The task is to find, among 11 crystals of space group Pnma, a crystal with a maximum zone-centre phonon frequency without LO shift of 321 cm⁻¹ give or take 50 cm⁻¹. We work through the candidates one by one, using PBEsol in VASP.

The table below lists the mean atomic mass of each candidate, which is already known.

```
candidate  mean atomic mass (u)
BaCl2                      69.4
AlPt                      111.0
HfPtSi                    133.9
NbPtSi                    105.4
TiB                        29.3
PbH2                       69.7
Sr2Si                      67.8
BaI2                      130.4
CoB                        34.9
ScPdSi                     59.8
YHO2                       30.5
```

When choosing among crystals of space group Pnma, it helps that a higher mean atomic mass has mostly gone with a lower maximum zone-centre phonon frequency without LO shift in earlier results for such crystals. We let this guide the search.

We begin with BaCl2, which gives 205 cm⁻¹. That is too low, so next we take a crystal with a lower mean atomic mass: ScPdSi, whose mean atomic mass is 59.8 u. It gives 360 cm⁻¹. So this crystal is the one we were searching for, and we can stop here.